The aim here is to identify, among 12 films with (11-20) faces, a crystal whose surface energy equals 1.6 J/m² within 0.1 J/m². Candidates are calculated one after another with r2SCAN in VASP. Earlier calculations provide the mean nearest-neighbour distance for every candidate, as given in the following table.

```
candidate          crystal structure    film  mean nearest-neighbour distance (Å)
In2SbP(11-20)                   P3m1   8.9 Å                                 2.60
AlSb(11-20)                 wurtzite   4.4 Å                                 2.62
CdPbSeS(11-20)                  P3m1   4.1 Å                                 2.70
CdPbTeSe(11-20)                  R3m   8.5 Å                                 2.73
ZnHgSe2(11-20)                   R3m   4.1 Å                                 2.44
B3SbAs2(11-20)                  P3m1   5.2 Å                                 2.08
HfTaN2(11-20)                  P-6m2   9.0 Å                                 2.13
GePbC(11-20)                   P-3m1   5.8 Å                                 2.00
K4HgP2(11-20)                   R-3m  11.2 Å                                 2.85
MgZnCd3Te5(11-20)                R3m   4.5 Å                                 2.70
Ni2PtSi4(11-20)                 R-3m   3.7 Å                                 2.26
LiNbO3(11-20)                    R3c   5.1 Å                                 1.85
```

Among films with (11-20) faces, a larger mean nearest-neighbour distance has in earlier results mostly gone together with a lower surface energy. The search draws on this tendency.

The search begins with HfTaN2(11-20), whose surface energy is calculated to be 2.5 J/m².

Since the value exceeds the target, the next candidate should have a larger mean nearest-neighbour distance. The choice falls on In2SbP(11-20) (2.60 Å), which gives 0.4 J/m².

A straight line through the last two results places the target at a mean nearest-neighbour distance of about 2.33 Å. Of the remaining candidates, Ni2PtSi4(11-20) comes closest, with 2.26 Å, and gives 1.6 J/m².

This crystal is therefore the one sought, and the search ends.